At which biaxial strain in the (001) plane does the mean nearest-neighbour distance of ZrHfSi2 (P2_1/m) come to 2.577 Å, within 0.001 Å? Calculations with WC in SIESTA give the answer. Calculations are available only at the following settings: -0.5, 0, +0.5 and +1 %.

A first calculation at 0 % yields 2.586 Å.

We know that stretching a crystal usually moves its atoms apart. With the value too high, the next run uses -0.5 % and gives 2.577 Å. This meets the target within the tolerance. In total the search took two runs.